# Finding the share of Zn replaced by Be that gives ZnS (zinc blende) a chosen shear modulus

This entry seeks the share of Zn replaced by Be at which ZnS (zinc blende) has a shear modulus of 47.4 GPa. A deviation of 2.0 GPa is accepted. The runs use PBEsol in VASP. Each run must use one of the settings 0, 25, 50, 75 and 100 %.

The search starts at 0 %. The value there is 34.5 GPa. The first setting tried was the outermost one available. The value it produced was too low. Only one direction is left open. The next run uses 25 % and returns 40.5 GPa. A straight line through the last two runs reaches the target at about 54 %. The nearest available setting is 50 %. It gives 46.6 GPa. The tolerance is met. The search is complete after three runs.